We search for the shear strain between [1-100] and [11-20] that brings the mean nearest-neighbour distance of AlGa3P4 (R3m) to 2.349 Å ± 0.001 Å, using PBEsol in VASP. Only 0, +2.25, +4.5 and +6.75 % can be used as settings for the runs.

Starting from 0 % gives 2.356 Å.

Too high a value from the first run, made at the outermost setting, leaves one side to search. Running +2.25 % next yields 2.349 Å.

With the result this close to 2.349 Å, within the tolerance, no further runs are needed. The search took two runs.